**Tuning the in-plane stress of Ge (P6_3/mmc) by biaxial strain in the (0001) plane**

Target: an in-plane stress of -1.903 GPa for Ge (P6_3/mmc), within 0.400 GPa. Calculations with r2SCAN in GPAW search over biaxial strain in the (0001) plane. Only the settings -2, -1, +1 and +2 % are available for runs.

A first calculation at +1 % yields 1.740 GPa. It is known that more stretching needs more tensile stress. With the current value too high, the next setting is -2 %, giving -4.054 GPa. A linear estimate from the last two runs puts the target near -0.9 %. The closest setting, -1 %, yields -1.940 GPa. The result lies within tolerance, and the search is complete after three runs.